Density of TiNbAlC (P-3m1) as a function of strain along [0001] under uniaxial stress

Sought: the strain along [0001] under uniaxial stress that gives TiNbAlC (P-3m1) a density of 5.298 g/cm³, within 0.006 g/cm³. All runs were made with r2SCAN in VASP. No settings other than -4.5, -3, -1.5 and 0 % were considered in the calculations.

A first run is made at 0 %. It gives 5.259 g/cm³.

The next run used −3 %, which gave 5.341 g/cm³. This setting was chosen on the side indicated by physics, since stretching a crystal usually lowers its density and the preceding value was too low.

The target is estimated at about −1.4 % by a straight line through the two latest runs. The nearest setting that can be used is −1.5 %, and it gives 5.302 g/cm³.

This value lies within the tolerance, so the search was concluded after three runs.